### Density of Ge5Te3Se2 (R-3m) as a function of pressure

This entry determines the pressure at which Ge5Te3Se2 (R-3m) attains a density of 6.11 g/cm³, within a tolerance of 0.01 g/cm³. The calculations use PET-OMat-S and were run in UPET. Calculations can be performed only at the following settings: 0, 0.5, 1, 1.5 and 2 GPa.

The initial run is made at 2 GPa. It gives 6.17 g/cm³. The value obtained so far is too high. Since pressure raises the density, the next run is made at 1 GPa, which gives 6.06 g/cm³. A straight line through the last two runs reaches the target at about 1.45 GPa. The nearest available setting is 1.5 GPa, which gives 6.11 g/cm³. The result is thus close enough to the target, and the search is complete after three runs.